### Finding the thickness of a film with (10-10) faces at which HgTe (P3_221) reaches a target minimum direct gap

The task is to bring the minimum direct gap of HgTe (P3_221) to 1.263 eV, within 0.007 eV, by changing the thickness of a film with (10-10) faces. Each run is an HSE06@PBE calculation in GPAW 26.7.0. The crystal structures were relaxed beforehand with PBE. We can only run the calculation at 5.5, 9.6, 13.7 and 17.8 Å. No other settings are available.

The first setting is 17.8 Å. It gives 1.343 eV. We started at an extreme setting. The value there is too high. This leaves settings on one side only. Next comes 13.7 Å, with a result of 1.264 eV. The result lies within the tolerance of the target value. We stop.